Searching among crystals of four elements for a given elastic constant C11

One at a time, 11 crystals of four elements are calculated with SevenNet-l3i5 in SevenNet until one has an elastic constant C11 of 278.23 GPa, within 8.00 GPa.

The formation energy of the candidates, taken from earlier calculations, is listed below.

```
candidate	structure	formation energy (eV/atom)
GaIn2BiO6	R3	-1.475
ZnCd2CuO4	P3m1	-0.905
In2GeSnO6	R3	-1.425
Hf2SiGeO8	I-4	-2.850
MgIn4CdO8	F-43m	-1.664
CdCu2SnO4	P-3m1	-0.788
SrHf2PbO6	P4/mmm	-2.953
MnCoRu2Ge2	P3m1	-0.202
Fe3NiPtRu	P4mm	-0.064
KLaRu2O6	P4/mmm	-1.681
Zn3CdSe3S	R3m	-0.698
```

Among crystals of four elements, a higher formation energy mostly goes with lower values of elastic constant C11, according to earlier results. The search uses this.

First comes In2GeSnO6, which gives 213.60 GPa.

Too low. Moving to a lower formation energy, the next candidate is KLaRu2O6 (−1.681 eV/atom), which yields 270.53 GPa.

This crystal is the one looked for, found after two runs.